Calculations with PBE+D3(BJ) in GPAW were used to establish the strain along [1-100] under uniaxial stress at which SnS2 (CdI2 type) attained a minimum direct gap of 1.805 eV, with a tolerance of 0.020 eV. The grid of settings comprised -1, 0, +1 and +2 % only.

A first calculation was made at 0 % and gave 1.712 eV. As the first result lay below the target and its dependence on the setting was not yet known, the next run was made at +2 %. This gave 1.502 eV.

A linear estimate from the last two runs placed the target near -0.9 %, so the next run was made at -1 %, the closest available setting. It gave 1.810 eV. With this result inside the tolerance, the search ended.